Goal: among 11 crystals of space group P4mm that contain nitrogen, find one with a volume per atom of 14.965 Å³ within 0.200 Å³. The volume per atom is computed with PBEsol in VASP 6.6.1 for one candidate after another. The table below gives the known mean atomic mass of each candidate.

| candidate | mean atomic mass (u) |
|---|---|
| ScTiN2 | 30.2 |
| BaPd2SbN | 97.2 |
| YScAl2N4 | 30.5 |
| Sr2GaAsN4 | 47.0 |
| YSc4InN6 | 39.0 |
| ScGa2InN4 | 44.4 |
| YScGa2N4 | 41.2 |
| Sr2NbGaN4 | 49.2 |
| YScIn2N4 | 52.4 |
| HfTi3CN3 | 47.0 |
| Hf3Nb3CN5 | 74.7 |

For crystals of space group P4mm that contain nitrogen, earlier results link a higher mean atomic mass to a larger volume per atom in most cases. That guided which candidate I took.

The first calculation, for BaPd2SbN, gives a volume per atom of 20.562 Å³. The value lies above the target, which points to a lower mean atomic mass. The next candidate is Sr2NbGaN4, with 49.2 u, and it yields 14.852 Å³. That is within tolerance of the target, so this is the crystal the search was for.